### Finding a crystal with a given volume per atom among crystals of space group Pmm2

We want a crystal with a volume per atom of 18.0 Å³, to within 0.3 Å³, from a list of 9 crystals of space group Pmm2. The calculations, with PBEsol in Quantum ESPRESSO 7.5, go one candidate at a time.

The mean atomic mass of every candidate is already known and is listed in the table below.

```
candidate    mean atomic mass (u)
Mo2AsC                       69.7
Fe2Ni3Pt3                   109.1
NbVN2                        43.0
TiAlCoCu                     49.3
Ti3NbO8                      30.4
ZrMoN2                       53.8
Al6Ni3PtRh2                  61.6
ScInN2                       46.9
Cd4Te3Se                    113.9
```

The choice of candidates is guided by what earlier results show for crystals of space group Pmm2: a higher mean atomic mass usually comes with a larger volume per atom.

For NbVN2, tried first, the volume per atom is 9.6 Å³. This is too low, so the next candidate should have a higher mean atomic mass: Fe2Ni3Pt3, with 109.1 u. It gives 12.6 Å³. The result is below the target. Turning to a crystal with a higher mean atomic mass, we pick Cd4Te3Se (113.9 u) and get 32.7 Å³. So the search ends without finding the crystal it was looking for. Taken together, the earlier results and the search rule narrow the mean atomic mass down to between 109.1 u and 113.9 u, a window that none of the remaining candidates enters. The nearest approach to the target of 18.0 Å³ was made by Fe2Ni3Pt3, with 12.6 Å³.